This section determines which biaxial strain in the (0001) plane brings the mean nearest-neighbour distance of AlInO3 (P6_3/mmc) to 1.9342 Å within 0.0006 Å, using PBEsol in GPAW. Calculations are available only at -1.5, -0.75, 0, +0.75 and +1.5 %.

At 0 %, the starting point, the value is 1.9434 Å. It is known that stretching a crystal usually moves its atoms apart. Given a result that is too high, the search continued with -1.5 %, which gave 1.9346 Å. The result is close enough to 1.9342 Å to lie within the tolerance, so the search stops here.